## Searching crystals that contain indium for a target isotopically pure lattice thermal conductivity at 300 K

The aim was to find, among 9 crystals that contain indium, a crystal whose isotopically pure lattice thermal conductivity at 300 K equals 13.4 W/(m K) to within 0.2 W/(m K). Each candidate was calculated in turn using PBEsol in the unnamed plane-wave code. Prior calculations have established the Debye temperature of all the candidates, and we summarise them as follows.

```
candidate           elastic Debye temperature (K)
MgGaInO4 (Imma)                            510.21
AlGa2InSb4 (Amm2)                          238.97
Ga5InSb6 (P3m1)                            238.33
In4SbAsP2 (I-42m)                          245.44
Ga5In3Sb8 (I-4m2)                          219.17
Ga2In2Sb3As (Pmm2)                         228.09
Ga4In3Sb7 (R3m)                            218.89
Ga4In3As7 (R3m)                            279.65
In2SbAs (P3m1)                             208.13
```

Earlier data for crystals that contain indium suggest that the Debye temperature and the isotopically pure lattice thermal conductivity at 300 K vary together: where the Debye temperature is higher, the isotopically pure lattice thermal conductivity at 300 K is mostly higher as well. The choice of candidates followed this pattern.

The search started with MgGaInO4, yielding 15.2 W/(m K). With the result above the target, the search moved to Ga4In3As7, whose Debye temperature is lower at 279.65 K, and obtained 13.5 W/(m K). As the value lies within the tolerance, this is the crystal sought, found after two runs.